### Finding the pressure that gives AlN (wurtzite) the wanted minimum direct gap

At which pressure does the minimum direct gap of AlN (wurtzite) reach 6.691 eV, within 0.020 eV? We answer this with GLLB-SC calculations in GPAW 26.7.0. All structures come from a prior relaxation with PBEsol. We pick the answer from 0, 2.5, 5 and 10 GPa, because those are the only settings we can run.

Starting at 10 GPa, we obtain 6.923 eV. Our first run sits at an extreme setting, and its value comes out too high. Only settings on one side remain, so we try 2.5 GPa next, which gives 6.566 eV. From the last two runs, a linear estimate gives about 5.1 GPa. The nearest setting we can use is 5 GPa, and it gives 6.690 eV. That is within the tolerance, so no further runs are needed.

For reference, the next table shows each run from this page in the order in which it was made.

\begin{tabular}{lr}
\hline
pressure (GPa) & minimum direct gap (eV) \\
\hline
10 & 6.923 \\
2.5 & 6.566 \\
5 & 6.690 \\
\hline
\end{tabular}